### Selecting a crystal from crystals of space group Pmm2 by its mean nearest-neighbour distance

Which of 11 crystals of space group Pmm2 has a mean nearest-neighbour distance of 2.43 Å, within 0.01 Å? To answer this, the mean nearest-neighbour distance was calculated one candidate at a time using rev-vdW-DF2 in CP2K. The following table gives the mean atomic mass of each candidate, which was known before the search.

```
candidate,mean atomic mass (u)
AlGaBiSb,107
ZnCdHg2Te4,136
HfTiW2Si4,88
Au6SnSb,178
NbWMo2S8,60
WMo3Te8,124
Ti2ReWS8,60
CdHg3TeS3,117
TiW2MoSe8,95
ZrSiC2,36
WMo3Se8,92
```

The choice of candidates was guided by earlier results for crystals of space group Pmm2, which show that those with a higher mean atomic mass mostly have a larger mean nearest-neighbour distance as well. The first candidate is WMo3Te8, whose mean nearest-neighbour distance comes out as 2.76 Å. This is too high, so the next candidate should have a lower mean atomic mass: HfTiW2Si4, with a mean atomic mass of 88 u, which gives 2.59 Å. As this is too high, a crystal with a lower mean atomic mass was needed, so NbWMo2S8 (mean atomic mass of 60 u) came next and gave 2.43 Å. This meets the target of 2.43 Å within the tolerance, so the search ends with this crystal after three runs.